## Transverse strain of Co3PtSnS2 (R-3m) as a function of strain along [0001] under uniaxial stress

Question: at which strain along [0001] under uniaxial stress does the transverse strain of Co3PtSnS2 (R-3m) reach -0.5 %, within 0.1 %? The answer is obtained from PBEsol calculations in GPAW. Calculations are available only at -1.6, -0.8, +0.8 and +1.6 %.

An initial calculation at +0.8 % gives -0.2 %.

The result is too high. The next setting, +1.6 %, was taken on the side indicated by the fact that a crystal that is stretched in one direction usually shrinks across it. It gave -0.5 %. The deviation from the target -0.5 % is within the tolerance, so the search stops here.